## Finding the strain along [001] under uniaxial stress that gives CaS (rock salt) a chosen density

Here is our question. At which strain along [001] under uniaxial stress does the density of CaS (rock salt) reach 2.62 g/cm³, within 0.01 g/cm³? We answer it with MACE-MPA-0+D3(BJ) calculations in MACE 0.3.16. Keep in mind that only a few settings are available. They are -2, -1, 0, +1 and +2 %.

Our starting point is 0 %. There the calculation gives 2.66 g/cm³. The current value is too high. Here the physics helps, since stretching a crystal usually lowers its density. The next setting is therefore +2 %. It gives 2.62 g/cm³. This is within the tolerance. So the search stops here.